## Selecting from crystals that contain tin by elastic constant C12

Which of 14 crystals that contain tin has an elastic constant C12 of 52 GPa, to within 4 GPa? We calculate the elastic constant C12 with PET-OMat-S in UPET 0.3.1, one candidate at a time.

Earlier calculations give the following values of volume per atom for the candidates.

| candidate | structure | volume per atom (Å³) |
|---|---|---|
| GeSnPbC | P-4m2 | 24.1 |
| SnSe | rock salt | 27.8 |
| Sn2PN | R-3m | 17.9 |
| Sn4SeS7 | R3m | 24.7 |
| Ti2SnB | P6_3/mmc | 16.2 |
| Sr2MnSnO6 | P4/mmm | 12.9 |
| Mn2ReSn | Heusler | 14.0 |
| LiAgAuSn | F-43m | 18.5 |
| GdYPt2Sn2 | R3m | 24.9 |
| InNi9Sn2 | P-6m2 | 14.1 |
| Sn5Te3Se2 | R-3m | 30.7 |
| Si3Sn2C | P3m1 | 21.3 |
| Cu5AgSn6 | R-3 | 20.3 |
| GeSn | zinc blende | 30.0 |

For crystals that contain tin, previous results suggest that the elastic constant C12 is mostly lower where the volume per atom is larger. The choice is guided by this.

We calculate InNi9Sn2 first and obtain 110 GPa.

The result lies above the target. We therefore move to Si3Sn2C, with a larger volume per atom of 21.3 Å³, and obtain 43 GPa.

Fitting a straight line to the last two results gives a volume per atom of about 20.3 Å³ for the target. The best match left is Cu5AgSn6, with 20.3 Å³, and it gives 53 GPa.

This is the crystal we were looking for, and the search ends here.